The search looks among 10 crystals of space group P4/nmm for one with a density of 5.002 g/cm³, within 0.300 g/cm³. Each candidate is calculated in turn with RPBE in SIESTA. The table below gives the known mean atomic mass of every candidate.

```
candidate	mean atomic mass (u)
LaFeBiO	104.9
YTiSi	55.0
WO3	58.0
LaClO	63.5
LuClO	75.5
YMoSi	71.0
TaNbN	96.0
YFeSi	57.6
TaVN	82.0
NbPO5	29.1
```

The search was guided by earlier results for crystals of space group P4/nmm. In these, the density is mostly higher where the mean atomic mass is higher. The search starts with LuClO. The result is 6.167 g/cm³. The value is too high. The search moves to a lower mean atomic mass. YMoSi, with 71.0 u, gives 5.941 g/cm³. This exceeds the target. LaClO is chosen next, since its mean atomic mass of 63.5 u is lower. The result is 5.111 g/cm³. This crystal is therefore the one sought.